# Selection of a candidate from crystals of space group P-3m1 that contain molybdenum on the basis of density

The aim of this search is to identify, among 13 crystals of space group P-3m1 that contain molybdenum, one whose density equals 16.99 g/cm³ to within 0.40 g/cm³. Each candidate was calculated individually with VASP 6.6.1 at the PBE level.

The following table gives the known mean atomic mass for every candidate.

```
candidate    mean atomic mass (u)
W2Mo                        154.5
VMoC2                        42.7
AuMo2                       129.6
Au5Mo                       180.1
Zr3HfMo2N6                   60.7
WMo5N6                       62.3
Hf3Mo3Si2C4                  77.3
CrMo5N6                      51.3
NbMo3N4                      54.6
ReMoP2                       86.0
AlMo4P2C                     60.6
Zr4Mo2NO                     73.4
VMo3N4                       49.4
```

Previous results for crystals of space group P-3m1 that contain molybdenum show a general tendency for the density to be higher when the mean atomic mass is higher, and candidates were chosen with this in mind.

The first candidate is ReMoP2, for which the density comes out at 9.89 g/cm³.

As the result falls short of the target, we turned to Au5Mo, whose mean atomic mass is higher (180.1 u). The calculated value is 16.99 g/cm³.

This crystal meets the requirement, and no further candidates were examined.